**Determination of the pressure at which CsBiF4 (R-3m) attains a given lattice parameter a**

Calculations with r2SCAN in GPAW are used to determine the pressure at which the lattice parameter a of CsBiF4 (R-3m) equals 4.1546 Å, within 0.0060 Å. Only a limited set of settings is available for the calculations, namely 0, 1.5, 3 and 6 GPa.

The search is begun at 3 GPa, where 4.1268 Å is found. It is known that pressure usually shortens the lattice parameters. With the current value too low, the setting is therefore moved to 1.5 GPa, and 4.1586 Å is obtained.

The result agrees with the target within the tolerance, so the search is stopped after two runs. By interpolation between the runs, a value of exactly 4.1546 Å is estimated at approximately 1.69 GPa.